Let's search 15 crystals that contain titanium for one whose maximum zone-centre phonon frequency without LO shift comes to 715 cm⁻¹, within 20 cm⁻¹, calculating one candidate at a time with PET-OMAD-S in UPET. Earlier calculations have the volume per atom for all the candidates, listed below.

```
candidate,volume per atom (Å³)
Zr2Ti3N5 (C2/m),10.3
ZrTiO4 (I4_1/amd),12.2
HfTiC (R3m),14.5
Hf3Ti3N8 (Imm2),11.8
TiAlCu2 (P4mm),13.4
TiSnAs2Te2 (Imm2),22.8
ZrTi3Si2Ge2 (Pm),15.8
Ti3Mo3C2O4 (P-3m1),10.0
Ti3VC2N2 (R-3m),9.3
ZrTiC2 (Pmmn),11.3
Hf2TiC3 (P-3m1),11.5
TiNbMo2 (Cmmm),15.8
ZrTiCN (P4/mmm),11.0
Ba2ZrTiO6 (P4mm),13.7
TiTa4Ru5 (P4/mmm),15.2
```

Going by earlier results for crystals that contain titanium, those whose volume per atom is larger mostly have a maximum zone-centre phonon frequency without LO shift that is lower. That steers the next pick.

1. Our first calculation is for TiNbMo2, which comes to 238 cm⁻¹.
2. This undershoots. The search turns to Ti3VC2N2, whose volume per atom is smaller at 9.3 Å³. The result is 710 cm⁻¹.

So this is the crystal we were looking for.